Identifying a crystal of suitable maximum zone-centre phonon frequency without LO shift among crystals that contain ruthenium

Among 12 crystals that contain ruthenium, the aim is to find one whose maximum zone-centre phonon frequency without LO shift equals 865.9 cm⁻¹ to within 20.0 cm⁻¹. Candidates are calculated one after another with SevenNet-l3i5 in SevenNet. For all candidates, the mean atomic mass is already available, as listed below.

| candidate | structure | mean atomic mass (u) |
|---|---|---|
| Sr2RuSnO6 | C2/m | 49 |
| TaRuCN | P6_3mc | 77 |
| CoRu3Si8 | Pm-3m | 49 |
| RhRu3 | Pmmn | 102 |
| Ru4Si3Ge | Pm | 70 |
| CoNi2RuB4 | Pm | 40 |
| NaScRu2O6 | I-42m | 37 |
| Co2RuSi6 | P-3m1 | 43 |
| AlCuPtRu2 | I4mm | 98 |
| RuWMoB2 | Cmmm | 80 |
| RuSi3O8 | Immm | 26 |
| Rh3Ru5 | Im-3m | 102 |

Among crystals that contain ruthenium, a higher mean atomic mass mostly goes with a smaller value of maximum zone-centre phonon frequency without LO shift, according to earlier results. The search makes use of this.

1. For RuWMoB2, the first candidate, the calculation gives 657.1 cm⁻¹.
2. Because the result is too low, Sr2RuSnO6 is calculated next. Its mean atomic mass of 49 u is lower, and it yields 692.1 cm⁻¹.
3. The result lies below the target. The search therefore moves to RuSi3O8, whose mean atomic mass is lower at 26 u, and obtains 856.0 cm⁻¹.

This is the crystal that was looked for, and the search ends.